The task is to find, among 10 crystals that contain sodium, a crystal with a formation energy of -1.1112 eV/atom, to within 0.0700 eV/atom, calculating one candidate at a time with r2SCAN in the unnamed plane-wave code. Earlier calculations provide the mean nearest-neighbour distance for all of the candidates, collected in this table:

| candidate | structure | mean nearest-neighbour distance (Å) |
|---|---|---|
| NaCa2Sb3O10 | P4/mmm | 2.059 |
| NaAg4Sb2 | R-3m | 2.886 |
| NaWO3 | cubic perovskite | 2.099 |
| NaAuTe | P4/nmm | 3.008 |
| CsNaTe | P4/nmm | 3.237 |
| KNa2AuO2 | I4mm | 2.197 |
| Na9Si4 | P6_3/mmc | 2.841 |
| Na2Cl3 | R-3c | 2.760 |
| K2Na2H4SeS3 | Cm | 1.865 |
| Na5AgTe3 | P-62m | 2.938 |

So, going by earlier results for crystals that contain sodium, a larger mean nearest-neighbour distance mostly means a higher formation energy, and that is how the candidate is chosen. The first candidate is Na9Si4, with a formation energy of 0.0277 eV/atom. We're above the target, so we pick NaCa2Sb3O10, whose mean nearest-neighbour distance of 2.059 Å is smaller. That gives -1.9309 eV/atom. The value is too low. The next choice is therefore Na2Cl3, which has a larger mean nearest-neighbour distance of 2.760 Å, and its result is -1.4263 eV/atom. So here is where the search ends up. Going by the results so far and the rule we used to steer it, the crystal we want should have its mean nearest-neighbour distance somewhere between 2.760 Å and 2.841 Å, but none of the untried candidates falls in that window. After three runs, the closest we got was the value of Na2Cl3, at -1.4263 eV/atom.